### Controlling the uniaxial stress of Ti2V2Mn2FeCo (P4mm) through the strain along [001] under uniaxial stress

The aim was to find the strain along [001] under uniaxial stress at which the uniaxial stress of Ti2V2Mn2FeCo (P4mm) reached 2.715 GPa within 0.700 GPa. This was determined from PBEsol calculations in VASP. The grid of settings comprised -2, -1, +1 and +2 % only.

The initial setting was −1 %, giving −3.385 GPa. The result was too low. It is known that more stretching needs more tensile stress. The search therefore moved to +2 %, and this run gave 6.118 GPa. The straight line through the previous two runs crossed the target at about +0.9 %. At +1 %, the setting nearest to this, the value was 3.162 GPa. This agreed with the target of 2.715 GPa within the tolerance, and no more runs were needed after three runs.